Among 10 crystals that contain silicon, we look for one with a band gap of 0.50 eV, within 0.10 eV. The band gap is calculated with PW91 in PySCF for one candidate after another. Before these calculations, the structures were relaxed with a different method, PBEsol. For every candidate the mean atomic mass is known beforehand, and we list it below.

```
candidate  structure  mean atomic mass (u)
EuIn2Si2        P4mm                  87.6
Ta3SiGe4       P-43m                 107.7
SiO2        P4_12_12                  20.0
Y2Si3N4O3    P-42_1m                  30.5
Si5Ge3         P-43m                  44.8
SiGe            Pmma                  50.4
ZnCdSi2O6         R3                  33.0
LaZn3Si2      P6/mmm                  65.2
W2Si3Ge         Amm2                  87.4
Si3Sn5          P3m1                  84.7
```

We let earlier results for crystals that contain silicon guide the choice. In those, a higher mean atomic mass mostly came with a smaller band gap.

Our first candidate, W2Si3Ge, has a band gap of 0.00 eV.

The result is below the target. We therefore try LaZn3Si2, with a lower mean atomic mass of 65.2 u, and obtain 0.00 eV.

Too low, then, and so the next candidate should have a lower mean atomic mass. We take SiGe (50.4 u) and find 0.41 eV.

This crystal meets the requirement, which completes the search.